Finding the strain along [0001] under uniaxial stress that gives AuSn (NiAs type) the required uniaxial stress

The question is at which strain along [0001] under uniaxial stress the uniaxial stress of AuSn (NiAs type) reaches −1.0 GPa, within 0.2 GPa. We answer it with AM05 calculations in SIESTA 5.4.2. Keep in mind that the calculations are available at -1.5, -0.75, +0.75 and +1.5 % and at no other settings.

We start at +0.75 %. This gives 1.0 GPa.

At this point the result is too high. It is known that more stretching needs more tensile stress. Following that, the next run uses −0.75 %, and the value there is −1.1 GPa. This is acceptably close to the target of −1.0 GPa, so the search is complete.